Screening crystals that contain gallium for a given band gap

The aim is to find, among 10 crystals that contain gallium, a crystal whose band gap is 2.653 eV within 0.100 eV. Each candidate is calculated in turn with PBEsol in SIESTA 5.4.2. The structures used here had earlier been relaxed with r2SCAN. Each candidate comes with a known mean atomic mass:

| candidate | mean atomic mass (u) |
|---|---|
| Ga3AlN4 (R3m) | 36.52 |
| AlGa3Sb4 (Amm2) | 90.40 |
| Sc2AlGaN4 (I-4) | 30.33 |
| LuGaIn2O6 (P-6m2) | 57.03 |
| Ba2GaOsO6 (Fm-3m) | 63.06 |
| GaFe2Pt (F-43m) | 94.12 |
| Sc2GaIn2N5 (R3m) | 45.93 |
| Ga3In2SbAs3N3 (P31m) | 68.95 |
| BaZrGa2O6 (P4/mmm) | 46.40 |
| Ga2O3 (R-3c) | 37.49 |

For crystals that contain gallium, earlier results show that the band gap is mostly smaller when the mean atomic mass is higher, so the next candidate is chosen with that in mind.

The first calculation, for Ba2GaOsO6, gives 0.000 eV.

That is too low, so a crystal with a lower mean atomic mass comes next: Sc2AlGaN4, with 30.33 u. It gives 2.682 eV.

Its result matches the target of 2.653 eV within the tolerance, and the search stops after two runs.